# A target strain normal to the plane for LiF (wurtzite): search over the biaxial strain in the (11-20) plane

The biaxial strain in the (11-20) plane is sought at which the strain normal to the plane of LiF (wurtzite) reaches −2.03 %, within 0.20 %. This is answered by calculations with WC in GPAW 26.7.0. Runs are possible only at -2, -1, +1 and +2 %.

At +1 %, a first value of −1.06 % is obtained. +2 % is chosen next. The reason is that the current value is too high and a crystal that is stretched in a plane usually gets thinner across it. The run at +2 % gives −2.05 %. This is within the tolerance, and the search ends.